The goal is to find the strain along [010] under uniaxial stress at which the density for MnFeNi (Cm) comes to 8.855 g/cm³, within 0.004 g/cm³. I ran SevenNet-0 calculations in SevenNet at several settings. Keep in mind that runs are only possible at -1.5, -0.75, 0, +0.75 and +1.5 %, so the answer has to be one of those settings.

The first run, at +0.75 %, gives 8.787 g/cm³. The value so far is too low. Since stretching a crystal usually lowers its density, the next setting to try is 0 %, which gave 8.809 g/cm³. Drawing a straight line through the last two results puts the target at roughly −1.57 %. The closest available setting, −1.5 %, gives 8.854 g/cm³. −1.5 % does it, with 8.854 g/cm³. The target of 8.855 g/cm³ was reached in three runs.

The table below gathers every run from the steps above, in chronological order.

```
strain (%)  density (g/cm³)
0.75                  8.787
0                     8.809
−1.5                  8.854
```